This entry documents a search for the pressure at which CdAs2O6 (P-31m) attains a lattice thermal conductivity at 300 K of 10.84 W/(m K) (tolerance 0.20 W/(m K)), using PBEsol in Quantum ESPRESSO 7.5. Calculations are available only at the following settings: 0, 1.5, 3 and 6 GPa.

The run at 0 GPa, the first of the series, gives 9.92 W/(m K). A value that is too low at the outermost setting leaves only one direction open. This was the outcome of the first run, and the search continued with 3 GPa, which gave 11.65 W/(m K). On a straight line through the last two results, the target lies at approximately 1.6 GPa. At 1.5 GPa, the closest available setting, the value is 10.81 W/(m K). The search therefore ends, having required three runs in total.

A complete list of the runs described above follows, arranged in the order of execution.

```
pressure (GPa)  lattice thermal conductivity at 300 K (W/(m K))
0                                                          9.92
3                                                         11.65
1.5                                                       10.81
```